Matching a wanted band gap among crystals that contain silicon

Which of 10 crystals that contain silicon has a band gap of 1.84 eV, within 0.20 eV? We calculate the band gap for one candidate at a time, with PBEsol in the unnamed plane-wave code.

Earlier calculations give the shortest interatomic distance of each candidate. The table lists them.

| candidate | structure | shortest distance (Å) |
|---|---|---|
| TiSi | Pnma | 2.391 |
| CaSi2 | R-3m | 2.362 |
| SiC | Pm-3n | 1.885 |
| Ni2Si | Pnma | 2.291 |
| Ca2Si | Pnma | 2.955 |
| Mg3SiO | Pm-3m | 2.095 |
| HfSiO4 | I4_1/amd | 1.630 |
| ScSi | Cmcm | 2.423 |
| SiO2 | I4/mmm | 1.607 |
| Si3N4 | Fd-3m | 1.776 |

Earlier results give a useful hint, at least for crystals that contain silicon. The shortest interatomic distances and band gaps mostly move in opposite directions. So a candidate with a larger shortest interatomic distance likely has a smaller band gap. First up is ScSi, with a band gap of 0.00 eV. To bring the value up, we need a smaller shortest interatomic distance. Mg3SiO has 2.095 Å and gives 0.00 eV. That is too low. So the next crystal should have a smaller shortest interatomic distance. We pick Si3N4, with 1.776 Å. It gives 3.29 eV. Draw a straight line through the last two points. It reaches the target at a shortest interatomic distance of roughly 1.917 Å. SiC, at 1.885 Å, is the closest match left. It gives 1.75 eV. So the search has found its crystal. It took four runs.